**In-plane stress of MnFeTe2 (P-3m1) as a function of biaxial strain in the (0001) plane**

A series of PBEsol calculations with GPAW 26.7.0 was used to identify the biaxial strain in the (0001) plane at which the in-plane stress of MnFeTe2 (P-3m1) comes to −1.530 GPa, within 0.200 GPa. Calculations are available only at the following settings: -1, -0.5, +0.5 and +1 %.

The first setting, +0.5 %, gives a value of 0.817 GPa. It is known that more stretching needs more tensile stress. As the value so far was too high, the search moved to −1 %, where the result was −1.551 GPa. This agrees with the target of −1.530 GPa within the tolerance, and the search ends after two runs. Interpolated between the runs, exactly −1.530 GPa would be attained at roughly −0.987 %.